Using r2SCAN in the unnamed code, the Debye temperature is calculated for one candidate after another, in order to find which of 9 crystals of space group C2/m reaches 495 K within 30 K. The volume per atom of each candidate is known from earlier calculations and is listed below.

| candidate | volume per atom (Å³) |
|---|---|
| Li3Ag5O4 | 14.7 |
| HfZn3Al2Ga | 17.8 |
| CaMg2Hg3O6 | 14.5 |
| Sc3AlN4 | 10.6 |
| NbO2 | 13.5 |
| SiGe | 21.3 |
| SiC | 10.8 |
| Al3Cu | 14.7 |
| MnRu5Sn6 | 19.7 |

Among crystals of space group C2/m, the Debye temperature has in earlier results mostly fallen as the volume per atom rises, and the search is guided accordingly.

Starting with HfZn3Al2Ga, the calculated Debye temperature is 361 K.

Since the value is too low, a candidate with a smaller volume per atom is chosen, namely Li3Ag5O4 (14.7 Å³). The calculation gives 187 K.

For Li3Ag5O4, the result moved in the wrong direction, which shows that the volume per atom is not the sole guide. The search is continued. To raise the result, the search moves to a smaller volume per atom: SiC, with 10.8 Å³, gives 1096 K.

A straight line through the last two results puts the target at a volume per atom of about 13.4 Å³. Of the crystals left, NbO2 comes nearest, with 13.5 Å³. It gives 479 K.

The search is thus complete: this crystal meets the requirement within the tolerance.